Here the task is to find, among 13 films with (110) faces, a crystal with an ionisation energy of 4.916 eV, within 0.200 eV. The ionisation energy is calculated in the unnamed plane-wave code with r2SCAN, candidate by candidate.

Earlier calculations give the mean nearest-neighbour distance of each candidate, as listed below.

| candidate | crystal structure | film | mean nearest-neighbour distance (Å) |
|---|---|---|---|
| SiS2(110) | I-42d | 13.6 Å | 2.0959 |
| Ga2GeTe(110) | I-42d | 16.8 Å | 2.5057 |
| TiS2(110) | Pca2_1 | 12.7 Å | 2.3523 |
| CdSiP2(110) | I-42d | 6.0 Å | 2.2806 |
| SnSiO4(110) | C222_1 | 15.3 Å | 1.6808 |
| HgTe(110) | zinc blende | 11.5 Å | 2.7982 |
| K2SiF6(110) | Fm-3m | 8.6 Å | 1.9309 |
| Ba3ZnN2O(110) | P4/mmm | 5.7 Å | 2.2355 |
| NbP(110) | I4_1md | 8.2 Å | 2.4762 |
| GaSb(110) | – | 9 Å, Sb at the surface | 2.6300 |
| Mg2Ge(110) | antifluorite | 11.2 Å | 2.7213 |
| IrO2(110) | I4_1/amd | 5.5 Å | 1.8636 |
| SnPbO3(110) | Cmcm | 9.3 Å | 2.0905 |

Previous results for films with (110) faces show mean nearest-neighbour distance and ionisation energy mostly moving in opposite directions, those with a larger mean nearest-neighbour distance having a lower ionisation energy. This guides the selection.

For TiS2(110), the first candidate, the calculated ionisation energy is 5.702 eV. This is too high, so a crystal with a larger mean nearest-neighbour distance comes next: Ga2GeTe(110), with a mean nearest-neighbour distance of 2.5057 Å. It gives 4.792 eV. With this result the search is complete after two runs, and this crystal is the one sought.